We are given 13 crystals that contain palladium and wish to find one whose Fermi velocity lies within 0.30 ×10⁵ m/s of 3.27 ×10⁵ m/s. The Fermi velocity is computed for a single candidate at a time, with PBEsol in Quantum ESPRESSO.

The table below gives the volume per atom of each candidate, taken from earlier calculations.

| candidate | structure | volume per atom (Å³) |
|---|---|---|
| Hg2Pd | P4/mmm | 21.6 |
| HgPd | P4/mmm | 17.0 |
| FeCoPd | Imm2 | 12.3 |
| NiCuPdSn | F-43m | 14.2 |
| CoPd | CsCl type | 12.9 |
| Ni3Pd | R-3m | 11.7 |
| PdPtSi | half-Heusler | 15.1 |
| AgPd2Sn | F-43m | 16.4 |
| MnPdTe2 | P-3m1 | 21.2 |
| NiPdGe2 | P4mm | 14.1 |
| Li2PdSb | F-43m | 15.6 |
| NiPd | P-3m1 | 12.8 |
| Co3Pd | P4/mmm | 11.6 |

Previous results for crystals that contain palladium suggest that a larger volume per atom generally accompanies a higher Fermi velocity. The choice of candidate is guided by this.

Take Hg2Pd first. Its calculated Fermi velocity is 7.43 ×10⁵ m/s. The result is above the target. The next candidate should have a smaller volume per atom, and AgPd2Sn, at 16.4 Å³, gives 9.41 ×10⁵ m/s. Contrary to the rule of thumb, AgPd2Sn takes us further from the target. Clearly the volume per atom does not settle the matter alone, and we continue. Since the value is too high, we choose Co3Pd, with a smaller volume per atom of 11.6 Å³, and obtain 3.09 ×10⁵ m/s. This is the crystal we were looking for, so the search ends here.